Finding the strain along [100] under uniaxial stress that gives Ti2CrAl12Mo (P4/mmm) the wanted mean nearest-neighbour distance

Here the target is a mean nearest-neighbour distance of 2.666 Å for Ti2CrAl12Mo (P4/mmm), within 0.001 Å, and the quantity we vary is the strain along [100] under uniaxial stress. Calculations are done with MACE-MPA-0 in MACE 0.3.16. Keep in mind that calculations are available only at 0, +0.75, +1.5 and +2.25 %, so the answer has to be one of these settings.

Starting at +2.25 %, we find 2.678 Å.
So far the result is too high. Recall that stretching a crystal usually moves its atoms apart. Following that, we try +0.75 % next and obtain 2.670 Å.
Drawing a straight line through the last two results, we expect the target at about 0.00 %. The nearest setting we can use is 0 %, and it gives 2.666 Å.
The answer is 0 %: the result there, 2.666 Å, meets the target. In total, three runs were needed.

Below, the runs described above are listed in the order in which they were carried out.

\begin{tabular}{lr}
\hline
strain (\%) & mean nearest-neighbour distance (Å) \\
\hline
2.25 & 2.678 \\
0.75 & 2.670 \\
0 & 2.666 \\
\hline
\end{tabular}